The task is to find the biaxial strain in its plane that gives W2SeS3 (single layer) a mean nearest-neighbour distance of 2.4325 Å, to within 0.0010 Å. The mean nearest-neighbour distance is calculated with GFN1-xTB in tblite. The settings open to calculation are 0, +0.75, +1.5 and +3 %.

We begin at +1.5 %. The result is 2.4424 Å.

The value so far is too high. It is known that stretching a crystal usually moves its atoms apart. The next setting is therefore 0 %, on the side this points to. It gives 2.4321 Å.

The result falls within the tolerance around the target. The search is complete after two runs.